## Searching crystals of space group I4_1/amd for a wanted minimum direct gap

Question: which of 9 crystals of space group I4_1/amd reaches a minimum direct gap of 0.66 eV, to within 0.10 eV? Candidates are run one after another with PBEsol in Quantum ESPRESSO. The structures used here come from an earlier relaxation with PBE. The table below gives the known mean atomic mass of each candidate.

| candidate | mean atomic mass (u) |
|---|---|
| TiO2 | 27 |
| HfO2 | 70 |
| LaNO4 | 36 |
| CsReO4 | 64 |
| CsReS4 | 75 |
| CsReSe4 | 106 |
| ZrO2 | 41 |
| SnO2 | 50 |
| SiO2 | 20 |

Among crystals of space group I4_1/amd, a higher mean atomic mass has mostly gone with a smaller minimum direct gap in earlier results, and the search uses that as a guide.

The search begins with CsReS4, at 1.21 eV. That is too high, so next comes a crystal with a higher mean atomic mass: CsReSe4, at 106 u. It gives 0.64 eV. So this is the crystal we were looking for.